Target: a surface energy of 0.37 J/m², with a tolerance of 0.02 J/m². Candidates: 11 films that contain lead. Each is calculated in turn with PBEsol in the unnamed code.

The table below lists the mean nearest-neighbour distance for each candidate, taken from earlier calculations.

| candidate | crystal structure | film | mean nearest-neighbour distance (Å) |
|---|---|---|---|
| PbSe(110) | rock salt | 4.4 Å | 2.817 |
| Pb5Te2Se2S(11-20) | R3m | 6.6 Å | 2.798 |
| Ge2SnPb2C(100) | I-4m2 | 8.3 Å | 2.481 |
| Cd4PbS5(010) | C2/m | 5.8 Å | 2.636 |
| PbSe2(100) | I4/mcm | 9.6 Å | 2.612 |
| CdPb3Te4(11-20) | R-3m | 9.0 Å | 2.956 |
| Pb2TeSe(110) | Pmc2_1 | 6.4 Å | 2.904 |
| SnPb3O6(11-20) | R-3 | 5.9 Å | 2.090 |
| SiSn2Pb(010) | P2_1/m | 8.9 Å | 2.674 |
| SnPb2Se3(11-20) | P-3m1 | 4.3 Å | 2.773 |
| Pb5Te4Se(110) | I4/mmm | 9.6 Å | 3.091 |

For films that contain lead, earlier results show that the surface energy is mostly lower where the mean nearest-neighbour distance is larger. We let this guide the search.

1. The calculation for SnPb2Se3(11-20), our first candidate, gives a surface energy of 0.26 J/m².
2. The result is below the target, which points to a crystal with a smaller mean nearest-neighbour distance. For PbSe2(100), with a mean nearest-neighbour distance of 2.612 Å, the value obtained is 0.38 J/m².

The result is close enough to 0.37 J/m², so we have found the crystal we were after.